A target electron affinity among films that contain barium

The aim is to find, among 13 films that contain barium, one with an electron affinity of 2.02 eV, within 0.09 eV. Candidates are calculated one after another with PBEsol in VASP.

Earlier calculations give the band gap for each candidate, as listed below.

\begin{tabular}{lrrr}
\hline
candidate & crystal structure & film & band gap (eV) \\
\hline
BaSrTiSnO6(100) & I-4 & 11.3 Å & 2.5 \\
Ba2LaNbO6(010) & C2/m & 12.1 Å & 2.6 \\
Ba3Lu2O6(101) & I4/mmm & 12.6 Å & 2.7 \\
Ba6Sr5Pb4S15(100) & – & 11 Å, Pb at the surface & 1.1 \\
BaI2(001) & Pnma & 21.1 Å & 3.2 \\
Ba2MgSO6(110) & Fm-3m & 11.0 Å & 1.2 \\
BaCa2As2(100) & Cmc2\_1 & 6.9 Å & 0.3 \\
BaSnO2(010) & P2\_1/c & 5.5 Å & 2.6 \\
Ba3Ca2S5(110) & – & 11 Å, Ca at the surface & 1.4 \\
BaSrCl4(101) & P4/mmm & 16.3 Å & 5.1 \\
BaCaCu2O3(100) & – & 13 Å, Ca at the surface & 1.5 \\
Ba2TlPCl2(11-20) & P-6m2 & 6.7 Å & 0.2 \\
Ba3Cl5F(10-10) & – & 14 Å, F at the surface & 4.8 \\
\hline
\end{tabular}

The search relies on a trend seen in earlier results for films that contain barium. Those with a larger band gap mostly have a smaller electron affinity.

For a start, BaI2(001) is taken. Its electron affinity is 2.35 eV. The result is above the target. A crystal with a larger band gap is next, Ba3Cl5F(10-10) at 4.8 eV, and it gives 2.05 eV. This crystal meets the target, which ends the search after two runs.